For CoSbO3 (P4mm), the lattice parameter c should reach 3.896 Å, within 0.010 Å. The pressure needed is found with PET-OMAD-S in UPET 0.3.1. The choice is limited to 0, 3, 6 and 9 GPa, since runs are possible only there.

Starting at 0 GPa, the value is 4.129 Å. 3 GPa comes next and gives 4.025 Å. It was chosen because the value so far is too high and pressure usually shortens the lattice parameters. A linear estimate from the last two runs puts the target near 6.7 GPa. The closest available setting is 6 GPa, which gives 3.952 Å. A straight line through the last two runs reaches the target at about 8.3 GPa. The nearest available setting, 9 GPa, gives 3.902 Å. The result is within the tolerance, and no further run is needed.